**Locating a chosen ionisation energy among sheets that contain tellurium**

Among 12 sheets that contain tellurium, we seek one with an ionisation energy of 5.763 eV within 0.100 eV. The calculations use r2SCAN+D3(BJ) as implemented in GPAW, one candidate at a time. Earlier calculations give the band gap of each candidate, as listed below.

```
candidate            form  band gap (eV)
TeSeO6       single layer          3.285
Hf2TeSe2S    single layer          0.421
Hf3Te2Se3S       2 layers          0.271
Ga5InTe6         2 layers          1.279
BiSb3Te3Se3  single layer          0.776
HgPbTe2      single layer          0.790
Bi2Sb2Te5Se      2 layers          0.630
MoTeSe       single layer          1.378
CdMoTeO6         2 layers          3.393
Ga2In4TeSe5  single layer          1.524
BiSb3Te2Se4  single layer          1.129
BiSb3Te6     single layer          0.989
```

Among sheets that contain tellurium, those with a larger band gap mostly have a higher ionisation energy, according to earlier results. The search uses this trend.

Our first candidate, BiSb3Te3Se3, yields 5.296 eV. The result undershoots. A larger band gap should help, so we take BiSb3Te6 (0.989 eV). It returns 5.197 eV. BiSb3Te6 does not follow the trend. Its result moves away from the target, so the band gap is not the sole guide. The search goes on. Since the value is below the target, we try Ga5InTe6, with a larger band gap of 1.279 eV. This gives 5.139 eV. Contrary to the trend, Ga5InTe6 takes us further from the target. This shows that the band gap does not decide everything. We continue. Since the value is below the target, we try Ga2In4TeSe5, with a larger band gap of 1.524 eV. This gives 5.752 eV. This crystal is therefore the one sought, and the search ends.